The search asks which of 9 crystals of space group P-43m has a transverse speed of sound of 2.36 km/s, within 0.08 km/s. The transverse speed of sound is calculated with PET-OMat-S in UPET, one candidate at a time. The table below gives the mean atomic mass of each candidate, which was already known before the search began.

```
candidate    mean atomic mass (u)
Hg4Te3Se                      158
MgCd3Te4                      109
Nb4Co4SiGe3                    71
GaIn3Sb4                      113
Mg3Cu3As4                      56
Ga4Sb3As                       90
Zr3TiCo4Sb4                    87
Mg3Cu3Bi4                     110
Mg3Cu3Sb4                      75
```

In earlier results for crystals of space group P-43m, a lower transverse speed of sound mostly appears together with a higher mean atomic mass, and the search used this relation to decide which candidates to calculate. A first calculation, for GaIn3Sb4, returns 1.85 km/s. To bring the value up, the search turns to Zr3TiCo4Sb4, which has a lower mean atomic mass of 87 u. Its result is 3.15 km/s. A straight line through the last two results puts the target at a mean atomic mass of about 103 u. Of the candidates left, MgCd3Te4 comes closest, with 109 u, and gives 1.57 km/s. According to a linear estimate based on the last two results, a mean atomic mass of about 98 u should meet the target. Of the remaining candidates, Ga4Sb3As lies closest at 90 u, and the calculation returns 2.38 km/s. This crystal is therefore the one the search was looking for, found after four runs.